Which biaxial strain in the (0001) plane brings the volume per atom of Cd3TeSeS (P3m1) to 29.160 Å³? We accept anything within 0.080 Å³. To find out, we run r2SCAN in VASP 6.6.1. There are runs at -1.5, 0, +1.5 and +3 %. Those are the only settings we can use.

First try: 0 %. That gives 29.691 Å³. The value came out too high. What we know is that stretching a crystal usually gives it more volume. So −1.5 % is the sensible next step. It gives 29.176 Å³. This is close enough to 29.160 Å³. We are done, after two runs.